## Adjustment of biaxial strain in its plane to reach a target ionisation energy in Hf2TiSnS8 (single layer)

The question considered here is the biaxial strain in its plane at which Hf2TiSnS8 (single layer) attains an ionisation energy of 6.41 eV, with a tolerance of 0.01 eV. Calculations with PBEsol, carried out in VASP 6.6.1, are used to answer it. Calculations are available only at 0, +0.8, +1.6 and +3.2 %.

The first run, at 0 %, gives 6.27 eV. A value that is too low at the very edge of the range leaves only one direction open. Accordingly, +1.6 % is tried next, with a result of 6.40 eV. This lies within the tolerance, and no further runs are required.